Which of 9 crystals that contain lithium has a density of 2.6 g/cm³, within 0.2 g/cm³? The density is calculated with SevenNet-0 in SevenNet 0.13.0, one candidate at a time. Candidates with their known mean atomic mass:

| candidate | structure | mean atomic mass (u) |
|---|---|---|
| Li2TaNbO6 | I4mm | 38 |
| LiAuO2 | C2/c | 59 |
| LiNb | CsCl type | 50 |
| Li2CdGe | Heusler | 50 |
| Li4TiO4 | Cmcm | 16 |
| Li4Zn2SiGeO8 | Pm | 24 |
| NaLiIr2O4 | P2/m | 60 |
| LiMn2S4 | spinel | 35 |
| NaLiO | Pnma | 15 |

For crystals that contain lithium, a higher mean atomic mass has mostly gone with a higher density in earlier results. This guides the choice here.

Run 1: Li2TaNbO6, with a density of 5.0 g/cm³. The value is too high, so the next pick has a lower mean atomic mass. Li4TiO4, with 16 u, gives 2.5 g/cm³. This crystal meets the target of 2.6 g/cm³. Search ended after two runs.